# Screening crystals that contain aluminium for a target Young's modulus

The task is to find which of 12 crystals that contain aluminium has a Young's modulus of 120 GPa, within 8 GPa. The Young's modulus is calculated for one candidate at a time with PET-OMAD-S in UPET. For each candidate, the formation energy is already known from earlier calculations:

```
candidate	formation energy (eV/atom)
Al2AsP (R3m)	-0.49
Sc4AlInN6 (Cmmm)	-1.51
TiAl (P4/mmm)	-0.41
Al3AsPN (Imm2)	-0.57
Ta2NbAl2W3 (C2)	-0.10
AlGaIn4As6 (P3m1)	-0.23
Y3Mg2Al (P-3m1)	-0.22
Ta3AlC (Pm-3m)	-0.29
Al2GaN3 (I-4m2)	-1.18
ZrAl2Ru (F-43m)	-0.48
SrAl4 (I4/mmm)	-0.21
Al3P2N (P3m1)	-0.59
```

The choice of candidate follows a trend from earlier results for crystals that contain aluminium: where the formation energy is higher, the Young's modulus is mostly lower. First calculated is Al2AsP. Its Young's modulus comes out as 99 GPa. Since the value is below the target, a crystal with a lower formation energy is chosen next. This is Al3P2N, at −0.59 eV/atom, and it gives 115 GPa. The result is close enough to the target, and the search stops at this crystal.